# Finding the pressure that gave PbSb2O6 (R-3m) a set band gap

Calculations with r2SCAN in VASP 6.6.1 were used to find the pressure that brought the band gap of PbSb2O6 (R-3m) to 3.008 eV, within 0.006 eV. Settings available for the runs: 0, 1.5, 3 and 4.5 GPa. Nothing in between could be run.

A first calculation at 0 GPa gave 2.963 eV.

The result of the first run, made at an end of the range of settings, was too low. That left only the settings on one side. 3 GPa was tried next and gave 3.051 eV.

Fitting a straight line to the last two runs gave about 1.5 GPa. The closest setting on hand, 1.5 GPa, was run next and gave 3.010 eV.

The search ended here, since the result was inside the tolerance. Total: three runs.